### Finding the biaxial strain in the (010) plane that gives Si3Ge2SnN8 (Pm) a chosen minimum direct gap

Using optB88-vdW in SIESTA, we vary the biaxial strain in the (010) plane for Si3Ge2SnN8 (Pm) until its minimum direct gap comes to 2.681 eV, within 0.040 eV. Before these calculations, all structures had been relaxed with PBE. Only the settings -2.4, -1.2, 0, +1.2 and +2.4 % are available for runs.

Our first run is at 0 %. It yields 2.412 eV. The value is below the target. Since one run gives no direction, we try -1.2 % next, which gives 2.566 eV. A linear estimate from the last two runs puts the target near -2.1 %. We run at -2.4 %, the closest setting available, and get 2.665 eV. This result is close enough to 2.681 eV, so we stop here.